To find which of 13 single layers has an ionisation energy of 4.746 eV within 0.100 eV, I calculated the candidates one by one with LDA in Quantum ESPRESSO. The structures used here are those obtained from an earlier relaxation with PBE+D3(BJ). For reference, the candidates and their band gap, known from earlier calculations, are:

```
candidate  band gap (eV)
GaSe               1.855
CdF2               3.600
P                  0.636
Hf3TeSe5           0.274
GaTe               1.402
CdPb3O4            1.420
Sb2S2O             0.258
NiPtO4             0.542
GaS                2.368
PtS2               1.720
AlClO              5.671
InTe               1.444
CdI2               2.243
```

To choose among the candidates, I relied on earlier results for single layers: in these, the ionisation energy is mostly higher where the band gap is larger.

The ionisation energy of PtS2, the first candidate, is 6.561 eV. The value is above the target. Moving to a smaller band gap, I calculated Sb2S2O, whose band gap is 0.258 eV, and found 4.726 eV. The search therefore ends here, with this crystal as the one sought.